For 9 crystals of space group R-3m that contain nitrogen, the linear thermal expansion coefficient at 300 K is calculated with PBEsol in VASP, candidate by candidate, until one reaches 6.03 ×10⁻⁶/K within 0.30 ×10⁻⁶/K. The following table lists the bulk modulus for each candidate, taken from earlier calculations.

```
candidate  bulk modulus (GPa)
Ca2N                       36
Y2ScAlN4                  192
Ba2NCl                     46
Ca2BrN                     61
Sr2NCl                     53
Ca2NCl                     64
Sr2N                       27
TiSiN2                    288
GaAlN2                    248
```

The choice of candidate follows a trend from earlier results for crystals of space group R-3m that contain nitrogen: where the bulk modulus is higher, the linear thermal expansion coefficient at 300 K is mostly smaller.

1. Calculation of Ca2N comes first and gives 10.44 ×10⁻⁶/K.
2. Too high. The next candidate, Y2ScAlN4, has a higher bulk modulus of 192 GPa and gives 9.46 ×10⁻⁶/K.
3. The result is too high, so the next candidate has a higher bulk modulus: TiSiN2, with 288 GPa. It gives 6.05 ×10⁻⁶/K.

The value meets the target 6.03 ×10⁻⁶/K within the tolerance, so this crystal is the result of the search.